# A search among crystals that contain selenium for a given elastic constant C11

Which of 10 crystals that contain selenium has an elastic constant C11 of 25.7 GPa, within 2.0 GPa? The elastic constant C11 is calculated with r2SCAN+D4 in VASP, one candidate at a time.

For each candidate, the volume per atom from previous calculations is given in the table below.

```
candidate,structure,volume per atom (Å³)
MgHgSe2,P3m1,27.6
MgSe,zinc blende,25.9
Bi2Se3,R-3m,29.2
Mg4Te3Se,P3m1,31.4
ZnSe,zinc blende,22.5
BiSe,P-3m1,30.1
CsKSe,half-Heusler,44.4
BeSe,zinc blende,17.1
K4SeS,R-3m,35.5
CdSe,zinc blende,28.6
```

The choice of candidates follows a trend seen in earlier results for crystals that contain selenium, where a larger volume per atom mostly goes with a lower elastic constant C11. The search starts with MgHgSe2, which gives 72.6 GPa. Since the value exceeds the target, a crystal with a larger volume per atom is chosen next. This is K4SeS, at 35.5 Å³, which gives 31.3 GPa. Too high. Moving to a larger volume per atom, the next candidate is CsKSe (44.4 Å³), with a result of 24.9 GPa. This lies inside the tolerance, which identifies this crystal as the one sought.